## Finding the strain along [100] under uniaxial stress that gives Ti4Si3Ge (P2/m) a chosen volume per atom

The question is which strain along [100] under uniaxial stress gives Ti4Si3Ge (P2/m) a volume per atom of 14.754 Å³, with a tolerance of 0.009 Å³. Runs with PET-MAD-S 1.6 in UPET 0.3.1 settle it. The calculations cover only the settings -1.5, 0, +0.75 and +1.5 %.

A first calculation at 0 % returns 14.854 Å³. The value so far is too high. Since stretching a crystal usually gives it more volume, the next run moves to -1.5 %, which gives 14.756 Å³. This lies within the tolerance, and the search ends after two runs.